Using PBE in VASP, we look for the share of Bi replaced by Sb at which the lattice parameter c of VAlBi (P3_112) equals 7.2455 Å to within 0.0090 Å. Keep in mind that calculations are available only at 0, 33.3, 66.7 and 100 %, so the answer has to be one of these settings.

A first run at 33.3 % gives 7.1794 Å. Since the result lies below the target and a single run shows no trend, we add a run at 0 %. It gives 7.2440 Å. The result lies within the tolerance, and we are done.